This section seeks, among 10 crystals of three elements, a crystal whose formation energy equals −0.46 eV/atom to within 0.04 eV/atom, with each candidate calculated in turn using MACE-MPA-0 as implemented in MACE 0.3.16.

The table below lists the candidates together with their mean atomic mass, which is already known.

| candidate | structure | mean atomic mass (u) |
|---|---|---|
| SrCaO2 | P-3m1 | 39.9 |
| Ti4PtSi3 | Pm | 58.9 |
| InAu6Sn | P-6m2 | 176.9 |
| HfCrN2 | P-3m1 | 64.6 |
| Pd4SiGe3 | Pm | 84.0 |
| Al3CoAg | P3m1 | 49.5 |
| Mg3Zn5S8 | Pm | 41.0 |
| CuAg2Sn3 | P6_3/mmc | 105.9 |
| Ru4Si3Ge | R3 | 70.1 |
| MgSiP2 | P3m1 | 28.6 |

Among crystals of three elements, a higher mean atomic mass has mostly gone together with a higher formation energy in earlier results, which provides a guide for the search.

The first candidate is CuAg2Sn3, and its formation energy is calculated to be 0.02 eV/atom. The result lies above the target, so the next candidate should have a lower mean atomic mass. This is Pd4SiGe3, whose mean atomic mass is 84.0 u, and it yields −0.48 eV/atom. The search therefore ends with this crystal, which matches the target of −0.46 eV/atom after two runs.